### Picking one of the crystals of space group I-4 by its band gap

We have 14 crystals of space group I-4. We want one with a band gap of 2.8 eV, give or take 0.1 eV. Each candidate is calculated separately with r2SCAN in the unnamed plane-wave code.

One thing is known in advance: the mean atomic mass. This table gives it for each candidate.

\begin{tabular}{lr}
\hline
candidate & mean atomic mass (u) \\
\hline
AlGaAu2S4 & 77.36 \\
SiSnPb2P4 & 85.64 \\
AlGaCu2S4 & 44.00 \\
Ga2CdS4 & 54.30 \\
GaInCdTe4 & 115.34 \\
Zn2SiGeAs4 & 66.40 \\
BPO4 & 17.63 \\
InPS4 & 45.67 \\
In2CuAgS4 & 66.16 \\
MgCdSn2P4 & 62.25 \\
MgCdGe2P4 & 50.73 \\
MgCdSi2P4 & 39.60 \\
AlGaCu2Te4 & 91.77 \\
Zr2HfTiO8 & 44.73 \\
\hline
\end{tabular}

Here is a rule of thumb for crystals of space group I-4. When the mean atomic mass is higher, the band gap is mostly smaller. Earlier results support this, and we use it to choose.

We calculate AlGaCu2Te4 first and get 1.0 eV.

The result is too low, so the next mean atomic mass should be lower. Zn2SiGeAs4 has 66.40 u. It gives 1.0 eV.

The value is below the target. Next comes a crystal with a lower mean atomic mass: Zr2HfTiO8, at 44.73 u. Its result is 3.9 eV.

Fit a line through the two latest results. It suggests a mean atomic mass of roughly 52.95 u. Among the rest, Ga2CdS4 is closest with 54.30 u. That gives 2.7 eV.

That is close enough to the target. This crystal is the one, and it took four runs to find.